The pressure is sought at which the lattice parameter a of TiO2 (P6_3/mmc) reaches 5.9845 Å, within 0.0090 Å. This is answered by calculations with Buckingham in LAMMPS. Only the settings 0, 2, 4, 6 and 8 GPa are available for runs.

First, 0 GPa is tried. It gives 6.0044 Å. The present value is too high. The side to search is set by a known relation: pressure usually shortens the lattice parameters. Accordingly 2 GPa is used. It yields 5.9581 Å. No setting meets the tolerance. The target of 5.9845 Å lies between the results of 0 GPa and 2 GPa, which are neighbours among the available settings. Neither result is close enough. The nearest is obtained with 0 GPa, at 6.0044 Å. A straight line between the two results reaches the target at about 0.9 GPa.